Searching crystals of space group P4/mmm for a target maximum zone-centre phonon frequency without LO shift

Which of 15 crystals of space group P4/mmm reaches a maximum zone-centre phonon frequency without LO shift of 281.5 cm⁻¹, within 20.0 cm⁻¹? We answer by computing candidates in turn with PET-OMat-S in UPET.

For guidance, the known mean atomic mass of each candidate appears below.

```
candidate  mean atomic mass (u)
Ba2VBiO6                   63.1
TaNb3Co12                  72.9
Ru2WMo                    120.5
CoCu2Ag                    73.5
VPb2AsO6                   63.6
Al4CuIr5                  113.3
Ti2VSi                     43.7
HfZn2Al                    84.1
Ba2AlPSe6                  80.6
Mn3FeNi4                   56.9
LaVZn2                     80.2
FeCo6Ni7                   58.6
TiCrPb2O6                  61.0
K3BaSe2I                   77.1
Ca2ZrVO6                   31.8
```

The choice of candidates follows a trend in earlier results for crystals of space group P4/mmm. There, a higher mean atomic mass mostly comes with a lower maximum zone-centre phonon frequency without LO shift. We compute Ca2ZrVO6 first and obtain 826.3 cm⁻¹. The value lies above the target, so we move to a higher mean atomic mass. HfZn2Al has 84.1 u and gives 294.1 cm⁻¹. It matches 281.5 cm⁻¹ within the tolerance. The search ends after two runs.